Control of the volume per atom of HfSiC2 (P6_3mc) by biaxial strain in the (10-10) plane

The target is a volume per atom of 13.289 Å³ ± 0.010 Å³ for HfSiC2 (P6_3mc). The required biaxial strain in the (10-10) plane is found from r2SCAN runs in the unnamed code. The accessible settings are restricted to 0, +0.5, +1 and +1.5 %.

Starting at +0.5 % gives 13.208 Å³.
The result so far is too low. Given that stretching a crystal usually gives it more volume, +1.5 % is run next and yields 13.377 Å³.
A linear estimate from the last two runs points to about +0.98 %. We run the nearest setting, +1 %, and obtain 13.292 Å³.
With this result within tolerance, the search for 13.289 Å³ ends.

The table below lists every run in chronological order.

```
strain (%)  volume per atom (Å³)
0.5                       13.208
1.5                       13.377
1                         13.292
```